Find the share of Cd replaced by Zn that brings the mean nearest-neighbour distance of CdTe (zinc blende) to 2.8198 Å within 0.0090 Å. Calculations use PBEsol in Quantum ESPRESSO. The available settings are 0, 25, 50, 75 and 100 %. Runs cannot be performed anywhere else.

A first calculation at 75 % yields 2.6605 Å.
Too low, but the direction cannot be judged from one point. A second run at 100 % gives 2.6274 Å.
Reversing direction, at 50 % the result is 2.6865 Å.
Not far enough yet. Going on to 25 % gives 2.7101 Å.
Right direction, but not far enough. The next run, at 0 %, gives 2.8156 Å.
That is close enough to the target, so we stop here.